Candidates are drawn from 9 crystals that contain germanium, and for each in turn the minimum direct gap is calculated with PBE in SIESTA. The aim is a value of 0.50 eV, within 0.10 eV. The calculations start from structures relaxed beforehand with PBEsol. The mean atomic mass of each candidate is already known and is listed below.

```
candidate         mean atomic mass (u)
SiGe (R-3m)                       50.4
Hf2SiGeO8 (Pm)                    48.8
GeO2 (C222_1)                     34.9
HfGe3O8 (Amm2)                    43.7
ZnCdGe2O6 (R3)                    41.9
MgTiAu2Ge2 (R3m)                 101.9
Si3Ge3N8 (Cc)                     29.6
Si9Ge (I-4)                       32.5
MnGeO3 (R-3)                      35.1
```

In earlier results for crystals that contain germanium, those with a higher mean atomic mass have mostly shown a smaller minimum direct gap. The search makes use of this.

The first calculation, for HfGe3O8, yields 1.81 eV. The value lies above the target, so SiGe, whose mean atomic mass of 50.4 u is higher, is calculated next, giving 0.55 eV. With the target of 0.50 eV met within the tolerance, the search ends here, after two runs, with this crystal.